Target: a lattice parameter a of 2.9451 Å for NbN (NiAs type), with a tolerance of 0.0008 Å. We vary the share of Nb replaced by Ta and calculate each case with PBEsol in the unnamed code. Only 0, 12.5, 62.5, 87.5 and 100 % are possible settings for a run here.

The first calculation is at 0 %, and it gives 2.9589 Å.

The first run used an end of the available range and gave a value above the target. Only settings on one side remain, so 12.5 % is run next. It gives 2.9574 Å.

Right direction, too short a step. At 62.5 %, further on, we get 2.9500 Å.

The linear estimate from the last two runs is about 96 %. The nearest setting we can use is 100 %: 2.9429 Å.

Drawing a line through the last two points puts the target near 88 %. We take 87.5 %, the closest option, and get 2.9455 Å.

That is inside the tolerance. No further runs are needed.

All the runs so far appear below, from first to last.

```json
[
  {"share replaced (%)": 0, "a (Å)": 2.9589},
  {"share replaced (%)": 12.5, "a (Å)": 2.9574},
  {"share replaced (%)": 62.5, "a (Å)": 2.9500},
  {"share replaced (%)": 100, "a (Å)": 2.9429},
  {"share replaced (%)": 87.5, "a (Å)": 2.9455}
]
```